### Finding the strain along [1-100] under uniaxial stress that gives MoP (WC type) a chosen mean nearest-neighbour distance

Here the strain along [1-100] under uniaxial stress serves as the setting to be tuned. The goal is a mean nearest-neighbour distance of 2.4302 Å for MoP (WC type), within 0.0004 Å, as calculated with PET-OMAD-S in UPET. The available runs cover the settings -1.5, -0.75, 0, +0.75 and +1.5 %. No other setting can be run.

Starting at 0 %, the calculation returns 2.4386 Å.

The value obtained so far was too high. It is known that stretching a crystal usually moves its atoms apart. The next run therefore used -1.5 %, on the side this points to. It gave 2.4304 Å. This result lies within the tolerance, so the search ends here.